I looked for the pressure that brings the change in volume per atom of Hf2Pb2N3F3 (Pmmm) to -7.9 %, within 0.3 %, using PET-OMat-S in UPET 0.3.1 and trying one setting after another. Runs are possible only at 4, 8, 12 and 16 GPa, so that is the set of settings to choose from.

The first setting was 8 GPa, with a result of -5.6 %.

It was too high, and without a second point I had no idea which way to go, so I ran 12 GPa as well, giving -7.8 %.

Since this lies within the tolerance, the search was complete after two runs.